Screening crystals of space group P-3m1 that contain selenium for a target density

The density of 12 crystals of space group P-3m1 that contain selenium is calculated one by one with PBE (VASP 6.6.1) until one reaches 3.2 g/cm³ within 0.1 g/cm³. Candidates with their known mean atomic mass:

| candidate | mean atomic mass (u) |
|---|---|
| GeSn5Se6 | 95.0 |
| Ga2SeS2 | 56.5 |
| Cd4Se3 | 98.1 |
| Sc2SnSe5 | 75.4 |
| NbSnSe4 | 87.9 |
| Sn3Se2 | 102.8 |
| Li3Se2 | 35.8 |
| CdSe4 | 85.7 |
| MgCd2TeSe2 | 89.1 |
| Ge5SnSe6 | 79.6 |
| PdPt2Se3 | 122.2 |
| Pb3Te2Se | 159.3 |

Previous results for crystals of space group P-3m1 that contain selenium: higher mean atomic mass, mostly higher density. Used to order the candidates.

The first candidate, Ga2SeS2, gives 4.3 g/cm³. Above target. The next candidate, Li3Se2, has a lower mean atomic mass of 35.8 u and returns 3.2 g/cm³. Accepted as the crystal looked for. Total: two runs.